The task: among 13 crystals of three elements, find one whose minimum direct gap is 4.226 eV, within 0.200 eV. We run r2SCAN in the unnamed code for one crystal at a time.

Earlier calculations give the mean nearest-neighbour distance of each candidate. Here they are.

```
candidate  structure  mean nearest-neighbour distance (Å)
CsAuI3        I4/mmm                               2.9666
ZrHfO4          C2/m                               2.0635
Li3NbS4        P-43m                               2.3692
HgCdSe2       Pmn2_1                               2.6608
Zr4GeO10        Immm                               2.1395
KSbS2           R-3m                               2.8874
Sc2Si2O7      P2_1/m                               1.6909
Ge4Se7S           C2                               2.3373
K2TiAs2         Ibam                               2.8265
Mg3Zn2O5        C2/m                               2.1031
MgZn2Te3        Pmm2                               2.6759
BaHgSe2         R-3m                               2.6448
SnSiO4          C2/m                               1.6894
```

To choose, we use what earlier results show for crystals of three elements. Those with a larger mean nearest-neighbour distance mostly have a smaller minimum direct gap.

Our first calculation is for MgZn2Te3. It gives 1.990 eV. This is too low, so we go to a crystal with a smaller mean nearest-neighbour distance. That is ZrHfO4, with 2.0635 Å. Its result is 4.927 eV. The linear estimate from the last two results is a mean nearest-neighbour distance of about 2.2097 Å. Zr4GeO10, at 2.1395 Å, is the nearest one left. Its result is 1.778 eV. That is too low. So next we pick a crystal with a smaller mean nearest-neighbour distance: Mg3Zn2O5, at 2.1031 Å. It gives 4.107 eV. So the search ends here, after four runs. This is the crystal we wanted.